We look for the share of Cl replaced by Br that brings the Poisson's ratio of CuCl (zinc blende) to 0.4096, within 0.0010, using PBEsol calculations in GPAW 26.7.0. We can compute the crystal only at 0, 25, 50, 75 and 100 %.

A first calculation at 25 % yields 0.4157. We are above the target but cannot yet tell which way to move, so the next run uses 75 % and returns 0.4026. A linear estimate places the target around 48 %. We take the nearest setting, 50 %, and obtain 0.4092. That meets the target of 0.4096 within the tolerance, so no further runs are needed.